Which of 12 crystals that contain oxygen has a minimum direct gap of 4.25 eV within 0.09 eV? To answer this, the minimum direct gap was calculated candidate by candidate using LDA in FLEUR. Structural relaxation was carried out beforehand with r2SCAN+D3(BJ). Each candidate is listed below with its mean atomic mass, which was available before the search.

\begin{tabular}{lr}
\hline
candidate & mean atomic mass (u) \\
\hline
PtO2 (CdI2 type) & 75.69 \\
CdHg3O4 (Pm) & 97.27 \\
MgGeO3 (P4mm) & 28.99 \\
ScHO2 (R-3m) & 19.49 \\
Bi2Se2O (P4/nmm) & 118.38 \\
GeO2 (CdI2 type) & 34.88 \\
MgSnO2 (P4mm) & 43.75 \\
MgSnO2 (P2\_1/m) & 43.75 \\
SnO (Cmce) & 67.35 \\
ZnSnO2 (P4/nmm) & 54.02 \\
MgSnO2 (P4/nmm) & 43.75 \\
SnO2 (P6\_3mc) & 50.24 \\
\hline
\end{tabular}

For crystals that contain oxygen, earlier results indicate that the minimum direct gap tends to be smaller when the mean atomic mass is higher. This was used to select the next candidate.

The search starts with ZnSnO2, which gives 1.46 eV.

The result is too low. The next candidate, ScHO2, has a lower mean atomic mass (19.49 u) and gives 4.31 eV.

With this result within the tolerance, the search is complete. It required two runs.